To find a density of states near the Fermi level of 1.1 states/eV per atom within 0.1 states/eV per atom among 9 crystals of space group P-3m1, we calculated the candidates one at a time with PBE+rVV10L in VASP. The crystal structures were relaxed with PBEsol before these calculations. We already have the mean atomic mass for all candidates, as shown here:

| candidate | mean atomic mass (u) |
|---|---|
| TiAlMoC | 45.70 |
| HfNb2N3 | 67.72 |
| FeNiTe2 | 92.43 |
| Co2Rh | 73.59 |
| WMoN2 | 76.95 |
| CrMo3N4 | 49.48 |
| TiTa2Ru3 | 118.83 |
| PdPtS2 | 91.41 |
| HfTi2N3 | 52.71 |

For crystals of space group P-3m1, earlier results point to a rule: a higher mean atomic mass usually means a higher density of states near the Fermi level. That guides the choice of candidates.

1. Starting with HfNb2N3, we get 0.4 states/eV per atom.
2. Since that is too low, we pick TiTa2Ru3, whose mean atomic mass is higher at 118.83 u. Its result is 1.1 states/eV per atom.

With 1.1 states/eV per atom, TiTa2Ru3 reaches the target. It took two runs.